We want to know at which strain along [11-20] under uniaxial stress the volume per atom of SnSeS (P3m1) comes to 24.49 Å³, allowing 0.02 Å³ either way. PET-MAD-S 1.6+D3(BJ) calculations in UPET will tell us. In this exercise, calculations are limited to 0, +1.2, +2.4 and +3.6 %.

Our first run is at 0 %. The result is 24.38 Å³.

At this point the result is too low, and stretching a crystal usually gives it more volume. The search therefore continues with +1.2 %, which yields 24.50 Å³.

This is within the tolerance, so the search ends here.